### Matching a target transverse strain in CdTe (zinc blende) through the strain along [001] under uniaxial stress

The question is at which strain along [001] under uniaxial stress the transverse strain of CdTe (zinc blende) reaches −0.220 %, within 0.040 %. I answered it with calculations using r2SCAN in VASP 6.6.1. Settings other than -1, -0.5, +0.5 and +1 % could not be run, so only those values are covered.

Starting at −1 %, the result is 0.407 %. The value so far is too high. Since a crystal that is stretched in one direction usually shrinks across it, the next setting to try is +0.5 %, which gave −0.198 %. That is within tolerance of the target, so the search stops here.